**Reaching a target minimum direct gap for Ga8Te3Se3S2 (Cm) by varying the strain along [010] under uniaxial stress**

The aim here is to find the strain along [010] under uniaxial stress at which Ga8Te3Se3S2 (Cm) has a minimum direct gap of 0.51 eV, to within 0.02 eV, using PBE+D3(BJ) in VASP. The calculations are limited to a fixed set of settings, namely 0, +1.5, +3 and +4.5 %.

Our first run is at 0 % and gives 0.64 eV. With the first run already at an end of the range and its value too high, there was just one direction left to go. Moving that way to +1.5 % gave 0.52 eV. That is within the tolerance, so the search stops here.